# Finding the right pressure for a chosen electronic permittivity in SrTiO3 (cubic perovskite)

For SrTiO3 (cubic perovskite), the aim is an electronic permittivity of 6.36, within 0.01. The question is what pressure gets there, and PBEsol calculations in VASP 6.6.1 answer it. The calculations can only be run at a fixed set of settings: 0, 5, 10 and 20 GPa.

Starting at 5 GPa, the calculation gives 6.32. That is too low, and one run does not show which way to go, so a second run is made at 10 GPa. It gives 6.28. A straight line through the last two runs reaches the target at about 0.0 GPa. The nearest available setting is 0 GPa, which gives 6.36. Close enough: the search is complete.